## Finding the strain along [001] under uniaxial stress that gives LaLuAl2O6 (I-42m) a chosen effective hole mass

This search looks for the strain along [001] under uniaxial stress that gives LaLuAl2O6 (I-42m) an effective hole mass of 0.944 mₑ, to within 0.007 mₑ. Each run is a PBEsol calculation in SIESTA 5.4.2. The geometries come from an earlier relaxation with PBE. The possible settings are 0, +1.2, +2.4 and +3.6 %. Values between them were not calculated.

At +3.6 %, the first result is 0.916 mₑ. A result that is too low at an extreme setting leaves settings on one side only. The search therefore continued with +2.4 %. This run gave 0.946 mₑ. This is within the tolerance, and the search ended. An interpolation between the runs places exactly 0.944 mₑ at about +2.48 %.